Which of 12 crystals of space group Amm2 has a band gap of 1.24 eV, within 0.10 eV? To answer this, r2SCAN calculations are run in GPAW 26.7.0 on one candidate after another. The crystal structures used here had been relaxed beforehand with PBEsol. The known values of the mean atomic mass for the candidates are collected in the following table.

| candidate | mean atomic mass (u) |
|---|---|
| Ni2Pd2PtRuSi3 | 78.96 |
| In4As3P | 89.38 |
| Ga4SbAs3 | 78.18 |
| In4SbAs3 | 100.73 |
| Mg2CrWO8 | 34.37 |
| Zn4Te3Se | 90.41 |
| KYHf2Se6 | 95.88 |
| Mg3ZnSeS3 | 39.18 |
| Ag2BrCl | 82.77 |
| Li2NbBiO6 | 41.18 |
| Li2TaNbO6 | 38.37 |
| Al4SbAs3 | 56.81 |

For crystals of space group Amm2, it is known from earlier results that the mean atomic mass and the band gap mostly move in opposite directions: those with a higher mean atomic mass tend to have a smaller band gap. This served as a guide in choosing.

For Mg2CrWO8, the first candidate, the band gap is 2.86 eV.

This is too high, so a crystal with a higher mean atomic mass is tried next: Ga4SbAs3, whose mean atomic mass is 78.18 u. It gives 0.17 eV.

A straight line through the last two results puts the target at a mean atomic mass of about 60.75 u. Of the remaining candidates, Al4SbAs3 comes nearest, with 56.81 u, and it gives 1.17 eV.

This crystal therefore meets the target of 1.24 eV, and no further candidates need to be examined.